### Finding the biaxial strain in the (111) plane that gives BaS (rock salt) the mean nearest-neighbour distance we want

Our task is to find the biaxial strain in the (111) plane at which BaS (rock salt) has a mean nearest-neighbour distance of 3.218 Å, within 0.002 Å. We shall do this by running r2SCAN calculations in GPAW 26.7.0. You cannot pick any setting you like, though. A run can be carried out at -1.5, -0.75, 0, +0.75 and +1.5 % only.

At +0.75 %, the first run comes out at 3.228 Å.
So far the value is too high. Since stretching a crystal usually moves its atoms apart, the next setting to try is −0.75 %, which gives 3.211 Å.
A linear estimate from the last two runs points to about −0.13 %. The nearest setting we can use is 0 %, and it gives 3.219 Å.
That falls within the tolerance, and the search is complete.